**The film height of TaS2 (single layer) as a function of biaxial strain in its plane**

Using PBEsol in SIESTA, we search for the biaxial strain in its plane at which TaS2 (single layer) has a film height of 2.997 Å, to within 0.009 Å. Calculations are available only at 0, +0.75, +1.5 and +3 %.

The calculation at +3 %, the starting point, gives 2.972 Å.
At the extreme setting the first result was too low, which leaves settings on one side only. The next run, at +1.5 %, gave 3.017 Å.
The search ends unsuccessfully: +1.5 % and +3 % are neighbours whose results enclose 2.997 Å, yet both miss the tolerance. Interpolating linearly gives about +2.17 %. Of the two, +1.5 % is closer, at 3.017 Å.